Using VASP 6.6.1 with r2SCAN, we search for the share of Ba replaced by Pb at which the formation energy of Ba3PdO4 (I4/mmm) comes to -1.5252 eV/atom within 0.1000 eV/atom. We can run calculations at 0, 33.3, 66.7 and 100 %, and at no other settings.

At 0 %, the starting point, the result is -2.3041 eV/atom.
Next came 33.3 %, which gave -1.9168 eV/atom. It was chosen because the first run, made at the outermost setting, had produced a value that was too low, leaving only the settings on one side.
A straight line through the last two runs reaches the target at about 67 %. The nearest available setting is 66.7 %, which gives -1.3017 eV/atom.
This search finds no suitable setting. The closest result is -1.3017 eV/atom, from 66.7 %, and it belongs to the neighbouring pair 33.3 % and 66.7 %, whose results lie on either side of the target of -1.5252 eV/atom without either being within the tolerance. A straight line between them reaches the target at roughly 55 %.